**Finding a crystal with a chosen volume per atom among crystals that contain yttrium**

Which of 10 crystals that contain yttrium has a volume per atom of 25.6 Å³, within 0.5 Å³? To answer this, the volume per atom is calculated for one candidate at a time with PBEsol in VASP 6.6.1.

Known values of mean atomic mass for the candidates are as follows.

<table>
<tr><th>candidate</th><th>structure</th><th>mean atomic mass (u)</th></tr>
<tr><td>YSc3P4</td><td>R-3m</td><td>43.5</td></tr>
<tr><td>Y2SiGeO7</td><td>C2/m</td><td>35.5</td></tr>
<tr><td>YSc3Ga3In2Sb9</td><td>P31m</td><td>97.7</td></tr>
<tr><td>YAl4Ga3N8</td><td>Cm</td><td>32.4</td></tr>
<tr><td>YInS2</td><td>R3m</td><td>67.0</td></tr>
<tr><td>Y3Al5N8</td><td>Cm</td><td>32.1</td></tr>
<tr><td>Y3AlN4</td><td>P3m1</td><td>43.7</td></tr>
<tr><td>YAl2N3</td><td>C2/c</td><td>30.8</td></tr>
<tr><td>YAl2GaN4</td><td>P3m1</td><td>33.6</td></tr>
<tr><td>YNi2GeB2</td><td>I4/mmm</td><td>50.1</td></tr>
</table>

For crystals that contain yttrium, previous results indicate that the mean atomic mass and the volume per atom tend to rise together, a higher mean atomic mass mostly accompanying a larger volume per atom. The next candidate is chosen with this in mind.

Beginning with Y2SiGeO7, the result is 13.5 Å³. The value is too low. A crystal with a higher mean atomic mass is taken next, YSc3Ga3In2Sb9 (97.7 u), and gives 25.5 Å³. Being within the tolerance, this crystal satisfies the search, and no further candidates are examined.